**Searching among crystals that contain aluminium for a crystal with a set elastic constant C33**

Using LDA in VASP 6.6.1, I calculate the elastic constant C33 of 11 crystals that contain aluminium one at a time until one reaches 529 GPa within 7 GPa. For each candidate, the formation energy from earlier calculations is:

```
candidate   structure  formation energy (eV/atom)
Al2InAs3        I-4m2                     -0.3674
Al3NiPd          P3m1                     -0.7235
LaScAlBiO6         R3                     -3.2221
Al6NiRu         P-6m2                     -0.4413
Al2GaSbP2        P3m1                     -0.3042
Al2SbAs          P3m1                     -0.2580
ScAlGaN3         P3m1                     -1.3804
Al2GaSbAs2       P3m1                     -0.2680
Al2SbAs           R3m                     -0.2620
Al2BiAs          P3m1                     -0.1261
Al2PN           P-4m2                     -0.8799
```

The choice follows what earlier results show for crystals that contain aluminium, namely that the elastic constant C33 tends to fall as the formation energy rises.

1. The first candidate is Al6NiRu, with an elastic constant C33 of 298 GPa.
2. Too low, so I move to a lower formation energy and pick ScAlGaN3 (-1.3804 eV/atom). The result is 530 GPa.

This crystal meets the target, and I end the search.